For Zr2TiPb3O9 (Cmmm), the pressure is varied until the density comes within 0.03 g/cm³ of 8.14 g/cm³. All runs use r2SCAN in VASP. Only 0, 3, 6 and 12 GPa can be used as settings.

Starting at 6 GPa gives a value of 8.28 g/cm³. A value that is too high calls for a change of setting. It is known that pressure raises the density. This points to 3 GPa. With 3 GPa, the value is 8.15 g/cm³. This lies close enough to the target of 8.14 g/cm³. The search stops after two runs.